The question here is at which pressure the lattice parameter b of AlCuIr (C2/m) reaches 4.252 Å, within 0.003 Å, and we answer it with PET-MAD-S 1.6 calculations in UPET 0.3.1. Keep in mind, though, that runs are possible at 0, 2, 4 and 8 GPa and nowhere in between.

Beginning at 8 GPa, the result is 4.218 Å.

The value so far is too low, and since pressure usually shortens the lattice parameters, the next setting to try is 4 GPa, which gives 4.251 Å. That is close enough, and with two runs made the search is finished.